# Screening films with (010) faces for a given ionisation energy

The aim is to find, among 11 films with (010) faces, one whose ionisation energy equals 6.82 eV within 0.09 eV. Candidates are calculated one at a time with r2SCAN, using VASP.

Earlier calculations give the band gap for every candidate, as listed in the following table.

| candidate | crystal structure | film | band gap (eV) |
|---|---|---|---|
| Si5Sn(010) | Imm2 | 5.9 Å, H-capped | 1.34 |
| Ga2InAs3(010) | Imm2 | 18.7 Å | 0.93 |
| RuAs4(010) | P2_1/c | 10.2 Å | 0.23 |
| CaH2(010) | Pnma | 3.5 Å | 4.09 |
| BiSI(010) | Pnma | 4.2 Å | 2.64 |
| GeSnO4(010) | Cmmm | 6.6 Å | 1.92 |
| SiGeN2O(010) | Cc | 11.3 Å | 2.93 |
| AlIn2AsP2(010) | Cm | 8.2 Å | 1.72 |
| Ba3P4(010) | Fdd2 | 13.8 Å | 0.67 |
| NaNO2(010) | Imm2 | 10.8 Å | 2.32 |
| Ga4InP5(010) | Cm | 7.8 Å | 1.54 |

Among films with (010) faces, a larger band gap mostly goes with a higher ionisation energy, according to earlier results. The search uses this trend.

The calculation begins with Si5Sn(010) and yields 4.46 eV. The value is too low. We therefore turn to SiGeN2O(010), whose band gap is larger at 2.93 eV, and obtain 6.83 eV. With a result matching 6.82 eV, this crystal is the one sought, identified after two runs.